**Finding a crystal with a wanted maximum zone-centre phonon frequency without LO shift among crystals of space group Fm-3m**

The aim is to find, among 15 crystals of space group Fm-3m, one with a maximum zone-centre phonon frequency without LO shift of 223.83 cm⁻¹ (tolerance 30.00 cm⁻¹). Each candidate is calculated in turn with r2SCAN in VASP.

Each candidate's mean nearest-neighbour distance, from earlier calculations:

```
candidate,mean nearest-neighbour distance (Å)
HfVF6,2.00
Sr2ZrPbO6,2.25
GaFe3,2.51
Ba2TaGaO6,2.18
Cs2SnI6,3.17
K3Sb,3.66
Nb3Mo,2.82
Rb2SiF6,1.99
Cu3Ir,2.52
Ba2NiMoO6,2.13
Cs2SiF6,2.03
Ba2HfTiO6,2.18
Sr2CaMoO6,2.14
K2PdF6,2.14
Ba2MnWO6,2.15
```

Following earlier results for crystals of space group Fm-3m, in which a larger mean nearest-neighbour distance mostly came with a lower maximum zone-centre phonon frequency without LO shift, the choice is made accordingly. For Ba2MnWO6, the first candidate, the result is 805.89 cm⁻¹. Too high. Next is Cs2SnI6, with the larger mean nearest-neighbour distance of 3.17 Å, giving 158.23 cm⁻¹. Too low. Next is Nb3Mo, with the smaller mean nearest-neighbour distance of 2.82 Å, giving 239.52 cm⁻¹. That is within tolerance. This crystal is the one looked for, and the search ends.